The search covers 11 crystals of three elements. Density of states at the Fermi level is calculated successively with rev-vdW-DF2 in VASP 6.6.1 until a value within 0.008 states/eV per atom of 0.152 states/eV per atom is found.

The candidates and their known mean atomic mass:

| candidate | mean atomic mass (u) |
|---|---|
| GeSn2C (P-4m2) | 80.52 |
| Ta3NbC4 (Pm-3m) | 85.47 |
| CuSbH4 (Cmmm) | 31.56 |
| TiSiS2 (Pmm2) | 35.02 |
| Hf3NbC4 (Pm-3m) | 84.55 |
| Al2CuAg (P2/m) | 56.34 |
| CdGeS2 (I4/mcm) | 62.29 |
| WAsI (P-6m2) | 128.55 |
| VTeSe (P-3m1) | 85.84 |
| Sn2PI (Pmc2_1) | 98.82 |
| CuPH4 (Cmmm) | 16.43 |

The choice of the next candidate follows a trend seen in earlier results for crystals of three elements: a higher mean atomic mass mostly comes with a higher density of states at the Fermi level.

The search starts with Hf3NbC4, which gives 0.207 states/eV per atom. Too high. Next candidate with a lower mean atomic mass: GeSn2C (80.52 u), result 0.154 states/eV per atom. The result matches 0.152 states/eV per atom, so this crystal is the one sought. The search ends after two runs.